Task: among 10 crystals of space group Pmm2, find one with a shear modulus of 42 GPa to within 5 GPa. Candidates are calculated one after another with MACE-MPA-0 in MACE.

Earlier calculations give the volume per atom for all candidates, collected in this table.

| candidate | volume per atom (Å³) |
|---|---|
| MnFe2Ni6Pt3 | 12.6 |
| TiWC2 | 10.5 |
| BaSrZr2O6 | 15.1 |
| ZrVCu6 | 13.6 |
| In4Sb3P | 33.4 |
| TiSi2Ge4SnO16 | 9.7 |
| TiMoN2 | 9.8 |
| CuRu3 | 13.4 |
| Zn3In2Ni3 | 14.7 |
| TaZn2SbAs4 | 25.5 |

For crystals of space group Pmm2, past results show volume per atom and shear modulus mostly moving in opposite directions: a larger volume per atom, a lower shear modulus. That steers the search.

First candidate: Zn3In2Ni3, with a shear modulus of 31 GPa. That falls short. Trying a smaller volume per atom with MnFe2Ni6Pt3 (12.6 Å³) gives 97 GPa. Going by a linear estimate, the target sits at a volume per atom of about 14.3 Å³. We ran ZrVCu6 (13.6 Å³), the closest left, and got 45 GPa. That settles it: this is the crystal we were looking for.